Using r2SCAN in VASP 6.6.1, we go through 12 films that contain cobalt one at a time, looking for a net spin moment per atom of 0.481 μB within 0.050 μB. For the structures, we relied on a prior relaxation with PBEsol.

Earlier calculations give us the density of states near the Fermi level of every candidate, listed below.

```
candidate        crystal structure                     film  DOS within 0.2 eV of the Fermi level (states/eV per atom)
Al2CoRu(110)                P4/mmm                    4.1 Å                                                      0.554
Co2Ni(110)                  I4/mmm                    3.4 Å                                                      0.799
FeCoNi2(110)                  Pmmm                    8.0 Å                                                      0.706
CoRu(11-20)                   R-3m                    5.2 Å                                                      1.172
CoCuAg(001)                      –  11 Å, Ag at the surface                                                      0.724
CoCu(100)                     C2/m                    4.0 Å                                                      0.783
Co5Ru(100)                    C2/m                    6.1 Å                                                      1.036
CoRuSi2(100)                  P2_1                    9.1 Å                                                      0.409
CoNiCu(11-20)                 P3m1                    6.2 Å                                                      0.711
CoSn(10-10)                 P6/mmm                   10.5 Å                                                      0.625
CoNi2Cu2Ir(100)                  –  12 Å, Ir at the surface                                                      0.787
CoPt(001)                        –   9 Å, Pt at the surface                                                      0.832
```

The choice is guided by earlier results for films that contain cobalt, in which those with a higher density of states near the Fermi level mostly have a larger net spin moment per atom.

1. Our first calculation, for CoCu(100), gives 0.866 μB.
2. That is too high, so next we take a crystal with a lower density of states near the Fermi level: CoSn(10-10), whose density of states near the Fermi level is 0.625 states/eV per atom. It gives 0.450 μB.

This is the crystal we were looking for, found after two runs.